The task is to pick from 11 crystals that contain bromine the one whose Young's modulus is 29.05 GPa, to within 1.00 GPa. Each candidate in turn is calculated with PET-MAD-S 1.6, using UPET 0.3.1. From earlier calculations, the candidates have these volumes per atom:

| candidate | structure | volume per atom (Å³) |
|---|---|---|
| Ge4Sb2IBr | Cm | 27.9 |
| NaBr | NiAs type | 27.1 |
| CsKPb2Br6 | Amm2 | 39.7 |
| La2Br3Cl3 | P-6 | 29.0 |
| CsBr | CsCl type | 40.4 |
| Cs2Rb2PBr | R-3m | 49.1 |
| LiCuBrCl | P3m1 | 21.4 |
| Cs4Au4I7Br5 | Cmm2 | 38.8 |
| Mg4PTe2Br | Pmm2 | 30.8 |
| La2Br3F3 | P-6 | 22.0 |
| Cs2AgBiI5Br | I4mm | 42.9 |

Among crystals that contain bromine, those with a larger volume per atom mostly have a lower Young's modulus, according to earlier results. The search follows this.

The first calculation, for Cs2Rb2PBr, gives a Young's modulus of 9.91 GPa. This lies below the target. We move to a smaller volume per atom and pick Cs4Au4I7Br5 (38.8 Å³). It gives 17.43 GPa. A linear estimate from the last two points gives a volume per atom of about 22.9 Å³. Of those left, La2Br3F3 comes nearest, with 22.0 Å³. It gives 49.05 GPa. Assuming a straight line through the last two results, the target lies at a volume per atom of about 32.6 Å³. We pick Mg4PTe2Br, whose volume per atom of 30.8 Å³ is closest, and get 29.42 GPa. That matches the target of 29.05 GPa. The search ends here.